The task is to find, among 10 crystals of space group P6_3mc, a crystal with a band gap of 3.709 eV, give or take 0.090 eV. We compute the candidates one by one with revTPSS in VASP 6.6.1. All crystal structures had been relaxed with r2SCAN before these calculations.

The mean atomic mass of each candidate is already known:

```
candidate  mean atomic mass (u)
GeC                        42.3
MgS                        28.2
TaRuCN                     77.0
CdS                        72.2
HgS                       116.3
ZnS                        48.7
RuMoCN                     55.8
CrRuCN                     44.8
KSnAs                      77.6
RuWCN                      77.7
```

Earlier results show a trend for crystals of space group P6_3mc. A higher mean atomic mass usually comes with a smaller band gap. We choose candidates with this in mind.

First candidate: CrRuCN, with 0.000 eV. Too low. Next is MgS, whose mean atomic mass is lower, at 28.2 u. The result is 3.692 eV. This is the crystal we wanted. We stop here.